**Screening crystals that contain selenium for a target effective hole mass**

Target: an effective hole mass of 0.265 mₑ, within 0.009 mₑ. Candidates: 9 crystals that contain selenium. Method: GLLB-SC in GPAW 26.7.0, one candidate at a time. Before these calculations, all structures had been relaxed with LDA. Below is the minimum direct gap for each candidate. These values come from earlier calculations.

```
candidate    structure  minimum direct gap (eV)
MgZnSe2           P3m1                    3.078
Be3CdSe3S          R3m                    4.245
Zn6TeSe5            R3                    2.315
CdPbTeSe          P3m1                    1.747
Zn5CdSe3S3          Cm                    2.320
HgPbTeSe          P3m1                    0.707
ZnPbTeSe          P3m1                    1.647
ZnCd3Te2Se2       Cmm2                    1.377
MgPbSe2           P3m1                    2.502
```

Among crystals that contain selenium, a larger minimum direct gap mostly goes with a larger effective hole mass. Earlier results show this, and the search uses it.

First we calculate ZnCd3Te2Se2. The effective hole mass is 0.228 mₑ.

This is too low. So a crystal with a larger minimum direct gap is next: CdPbTeSe, with 1.747 eV. It gives 0.407 mₑ.

A straight line through the last two results puts the target at a minimum direct gap of about 1.453 eV. Among those left, ZnPbTeSe comes nearest (1.647 eV). It gives 0.384 mₑ.

The search ends without a match. Based on the results so far and the search rule, the wanted crystal should have a minimum direct gap between 1.377 eV and 1.647 eV. No untried candidate has a minimum direct gap in that range. The closest result was for ZnCd3Te2Se2, with 0.228 mₑ.